For Zn2AlGa3O8 (R-3m), I searched for the biaxial strain in the (0001) plane that sets its density to 5.823 g/cm³, within 0.010 g/cm³, using PBEsol in VASP 6.6.1. Only the following settings could be computed: -1.5, -0.75, 0, +0.75 and +1.5 %.

I started at 0 % and got 5.770 g/cm³. So far the value was too low. It is well established that stretching a crystal usually lowers its density, so the next setting to try was -1.5 %, and it gave 5.888 g/cm³. Fitting a straight line to the last two runs points to about -0.67 %. The nearest setting, -0.75 %, gives 5.829 g/cm³. So -0.75 % does it, giving 5.829 g/cm³. The search needed three runs.